The question is which biaxial strain in the (110) plane brings the volume per atom of Ba2CaWO6 (I4/m) to 14.329 Å³, within 0.040 Å³. Calculations with PET-OMAD-S in UPET answer it. Runs are possible only at -4.5, -3, -1.5 and 0 %.

The search starts at 0 %. The result is 14.628 Å³. The value so far is too high. It is known that stretching a crystal usually gives it more volume. This points to −3 %. The run there gave 14.037 Å³. A straight line through the last two runs reaches the target near −1.5 %. The nearest available setting is −1.5 %. It gives 14.327 Å³. The result lies within the tolerance. No further runs are needed.